The share of Se replaced by Te is varied for GeSn2Se6 (single layer). The aim is a formation energy of -0.1657 eV/atom, with a tolerance of 0.0100 eV/atom. CP2K computes each run with LDA. The search is limited to the settings 0, 16.7, 66.7, 83.3 and 100 %.

The search begins at 66.7 %. This gives -0.0265 eV/atom. This is too high. One run does not show which way to go. A second run at 16.7 % gives -0.1411 eV/atom. A linear estimate puts the target at about 6 %. The closest setting we can use is 0 %. This yields -0.1936 eV/atom. No available setting meets the target of -0.1657 eV/atom. It falls between the results for 0 % and 16.7 %. These two settings are neighbours. Neither is close enough. The nearer one is 16.7 % at -0.1411 eV/atom. Linear interpolation puts the target near 9 %.